The aim is to find, among 11 crystals that contain phosphorus, one with a volume per atom of 31.9 Å³ within 0.7 Å³. Candidates are calculated one after the other with PBE in VASP. The known mean atomic mass of the candidates is as follows.

```
candidate          mean atomic mass (u)
Ga2InSb2P (P3m1)                   88.1
Al4SbP2N (P-4m2)                   38.2
AlGa4P5 (I-4m2)                    46.1
AlGa2Sb2P (Imm2)                   73.5
Al4GaAs4P (R3m)                    50.8
HoZn2CoP3 (Amm2)                   63.9
Er2V3Cu9P7 (Pm)                    60.8
In7Sb3As3P (Imm2)                 101.8
Sr4Bi2PN (Amm2)                   101.7
Ga4InAs4P (Cm)                     72.4
Mo2SiP (P-6m2)                     62.7
```

Among crystals that contain phosphorus, a higher mean atomic mass has mostly gone with a larger volume per atom in earlier results, and the search uses this as a guide.

The search begins with AlGa2Sb2P. Its volume per atom is 26.7 Å³. Below the target, the search moves to a higher mean atomic mass and takes Sr4Bi2PN (101.7 u). This gives 31.4 Å³. With a result inside the tolerance, this is the crystal sought, found after two runs.